**Setting the share of Sb replaced by As for a target Debye temperature in AlGaIn2Sb4 (Pmm2)**

For AlGaIn2Sb4 (Pmm2), the goal is a Debye temperature of 248 K, with a tolerance of 3 K. The setting to vary is the share of Sb replaced by As, and each run is an LDA calculation in VASP. The available runs cover 0, 25, 50, 75 and 100 % and nothing in between.

The first run, at 100 %, gives 291 K. The search began at one boundary of the settings, where the value proved too high. Moving to the only side left, it tries 75 % and finds 273 K. Treating the change between the last two runs as linear, we expect the target near 40 %. The run at 50 %, the nearest available, gives 250 K. This result falls inside the tolerance, and the search stops here.